Among 8 crystals of space group C2/m, one with a minimum direct gap of 5.44 eV within 0.07 eV is sought. Each candidate is calculated separately using PBE in VASP. The table lists the mean atomic mass of the candidates, which is already available.

```
candidate   mean atomic mass (u)
LaYCu2O4                      52
NaAg4Cl5                      63
CdSn2O3                       66
Sr4NbAlO8                     43
Pb7SeS6                      123
MgH4Cl2O2                     15
Sc4GaN5                       32
Sc2Ga2SiO8                    30
```

Earlier results for crystals of space group C2/m show that those with a higher mean atomic mass mostly have a smaller minimum direct gap. This was used to guide the choice.

Sc2Ga2SiO8 is calculated first. Its minimum direct gap is 3.03 eV. The result is too low, so a crystal with a lower mean atomic mass is chosen next: MgH4Cl2O2, with 15 u. It gives 5.44 eV. The result for MgH4Cl2O2, 5.44 eV, meets the target of 5.44 eV. In total two runs were needed.